Setting the pressure to match a wanted density for NiO (rock salt)

This search looks for the pressure that brings the density of NiO (rock salt) to 7.02 g/cm³ within 0.04 g/cm³, using the unnamed plane-wave code with r2SCAN. The set of settings that can be run is fixed to 0, 9, 22.5 and 30 GPa.

We start at 0 GPa and get 6.75 g/cm³. The result so far is too low. Since pressure raises the density, the next run moves to 9 GPa, which gives 7.02 g/cm³. At 9 GPa we reach 7.02 g/cm³, so the target is met. In all, two runs were needed.